This study searches for the volume per atom that brings the pressure of PtP (zinc blende) to 6.7 GPa, to within 0.3 GPa, using PBEsol calculations in the unnamed plane-wave code. Only the settings 17.825, 17.891, 18.264, 18.637, 19.011 and 19.382 Å³ were available for the runs.

A first calculation at 19.382 Å³ returns -5.5 GPa.

At this point the result is too low. It is known that a smaller volume means a higher pressure. This points the search toward 18.637 Å³, where the value is 0.0 GPa.

From the last two runs, a linear estimate puts the target at about 17.729 Å³. The closest setting available is 17.825 Å³, and there the result is 7.5 GPa.

A straight line through the last two runs reaches the target at about 17.912 Å³. The nearest available setting is 17.891 Å³, which gives 6.8 GPa.

That value is close enough to the target of 6.7 GPa, and no further runs are needed.